This search looked for a crystal among 8 crystals of space group R3m that contain phosphorus with a minimum direct gap of 0.249 eV, within 0.060 eV. The minimum direct gap was computed one candidate at a time, with WC in SIESTA. Before these calculations, all structures had been relaxed with PBEsol. The following table lists the candidates with their mean atomic mass, which did not need to be calculated.

| candidate | mean atomic mass (u) |
|---|---|
| Ga5As4P | 67.93 |
| In7As2P5 | 79.18 |
| AlGa4AsP4 | 50.47 |
| CaPCN | 24.27 |
| Al4GaAs2P3 | 42.04 |
| GaIn4P5 | 68.39 |
| Li3AgPCl | 32.52 |
| Al4AsP3 | 34.47 |

Earlier results for crystals of space group R3m that contain phosphorus showed that those with a higher mean atomic mass mostly had a smaller minimum direct gap, and this was used to guide the choice of candidates.

The first calculation was for Al4GaAs2P3, and the result was 1.744 eV.

The value was too high. The next candidate therefore had a higher mean atomic mass: In7As2P5, with 79.18 u, which gave 0.238 eV.

Since this was close enough to 0.249 eV, this crystal was the one looked for and the search ended after two runs.